Search among 11 crystals of space group Cm for a formation energy of −0.2329 eV/atom, tolerance 0.0200 eV/atom. Method: r2SCAN+D3(BJ) in the unnamed code, one candidate per run. Earlier runs already give the volume per atom for all candidates. See the table.

| candidate | volume per atom (Å³) |
|---|---|
| Sb4Te3Se2S | 29.454 |
| AlGa2Au3Se3S3 | 22.251 |
| V2W2Te3S5 | 20.256 |
| NbSnSeS3 | 23.063 |
| Bi2TeSe2 | 31.372 |
| TaMo3Se8 | 20.686 |
| WMoO4 | 11.312 |
| GaBP2 | 15.312 |
| GeSn2Se5S | 24.702 |
| AlGa2Tl3Se3S3 | 25.682 |
| TiSn2TeSeS4 | 24.513 |

For crystals of space group Cm, earlier results show a trend: those with a larger volume per atom mostly have a higher formation energy. The search uses this.

We start with NbSnSeS3. Result: −0.8129 eV/atom. Too low. Next is a crystal with a larger volume per atom: Sb4Te3Se2S, at 29.454 Å³. It gives −0.2218 eV/atom. This is the crystal in question, and the search is done.